We look for the share of N replaced by P that gives AlN (wurtzite) an entropy at 298 K of 10.9 J/(K·mol of atoms), to within 0.6 J/(K·mol of atoms), using PET-OMAD-S in UPET 0.3.1. The only settings we can calculate are 0, 16.7, 66.7, 83.3 and 100 %.

We begin with 100 %, which yields 21.9 J/(K·mol of atoms). The first run sits at an end of the available settings and comes out too high. That leaves settings on one side only. Next is 83.3 %, which gives 20.3 J/(K·mol of atoms). Right direction, too short a step. The next run at 66.7 % gives 18.3 J/(K·mol of atoms). Drawing a straight line through the last two points puts the target near 5 %. At 0 %, the nearest option, we obtain 10.6 J/(K·mol of atoms). That is within the tolerance. The search takes four runs in total.